### Density of Hf2TeSeS2 (P3m1) as a function of biaxial strain in the (0001) plane

The aim here is to find the biaxial strain in the (0001) plane at which Hf2TeSeS2 (P3m1) has a density of 7.165 g/cm³, within 0.020 g/cm³. The density was calculated with rev-vdW-DF2 in CP2K. Only the settings -1.2, 0, +1.2 and +2.4 % are accessible in these calculations.

Starting at +1.2 %, we obtain 6.912 g/cm³. Our value is too low. We know that stretching a crystal usually lowers its density, so the next setting to try is -1.2 %, and it yields 7.159 g/cm³. That result lies within the tolerance, so the search stops after two runs.